Among 9 crystals that contain gallium, I searched for one with a band gap of 1.081 eV, to within 0.080 eV, calculating candidates one by one with r2SCAN+D3(BJ) in VASP 6.6.1.

The mean atomic mass is already known for every candidate and is listed below.

```
candidate           mean atomic mass (u)
AlGa2InO6 (Cm)                      37.7
GaIn3Se4 (P3m1)                     91.3
Al3GaSb2P2 (P-4m2)                  57.0
GaIn2AsP2 (P3m1)                    72.7
GaN (zinc blende)                   41.9
GaInO3 (Cmc2_1)                     46.5
AlGa2Tl3TeSe5 (Cm)                 108.5
AlGaB2N4 (Cm)                       21.8
GaInS3 (Cmc2_1)                     56.1
```

I rely on a trend seen in earlier results for crystals that contain gallium: those with a higher mean atomic mass mostly have a smaller band gap.

Starting with AlGa2InO6, I obtain a band gap of 2.885 eV. The result is too high. Next is GaIn2AsP2, whose mean atomic mass is higher at 72.7 u, and it gives 0.863 eV. That is too low, so I take a crystal with a lower mean atomic mass: GaInS3, with 56.1 u. It gives 2.287 eV. Too high, so I move to a higher mean atomic mass and pick Al3GaSb2P2 (57.0 u). The result is 1.042 eV. This is the crystal I was looking for.